Setting the minimum direct gap of Ge2NF (Aem2) by adjusting the pressure

The aim is to find the pressure giving Ge2NF (Aem2) a minimum direct gap of 0.407 eV, accurate to 0.010 eV. Each run is a rev-vdW-DF2 calculation in Quantum ESPRESSO. The runs are restricted to 0, 1.5, 3 and 4.5 GPa. No other settings can be used.

Starting at 3 GPa, the result is 0.445 eV. Too high, then, and with one run there is no telling which direction helps. A run at 1.5 GPa follows and yields 0.527 eV.

The direction was wrong. A run on the other side, at 4.5 GPa, gives 0.401 eV. That is within the tolerance, and the search is complete. An interpolation between the runs puts exactly 0.407 eV at roughly 4.30 GPa.